Using PET-OMat-S in UPET, I search for the pressure at which the change in volume per atom of ZnS (zinc blende) equals -10.54 %, within 0.40 %. For this question, I am limited to 2.5, 5, 7.5 and 10 GPa.

I start with a run at 7.5 GPa and obtain -8.49 %. Since the result lies above the target and one run says nothing about the direction, I add a run at 10 GPa, which gives -10.62 %. This result lies within the tolerance of the target value, so no further run is needed. If I interpolate between the runs, the value of exactly -10.54 % lies at about 9.91 GPa.